Calculations with Quantum ESPRESSO at the PBE+D2 level are employed to determine the biaxial strain in the (0001) plane at which the band gap of MoS2 (R3m) equals 0.826 eV within 0.005 eV. The crystal structures used here had previously been relaxed with PBE+D3(BJ). Only the settings -3, -2, -1 and 0 % are accessible to the calculations, which restricts the comparison to these points.

The first run, at 0 %, gives 0.762 eV. A value that is too low at the very end of the range leaves only the settings on one side to be tried, and the search accordingly moved to -2 %, where the result was 0.824 eV. As this result falls within the tolerance around the target of 0.826 eV, the search stopped at this point.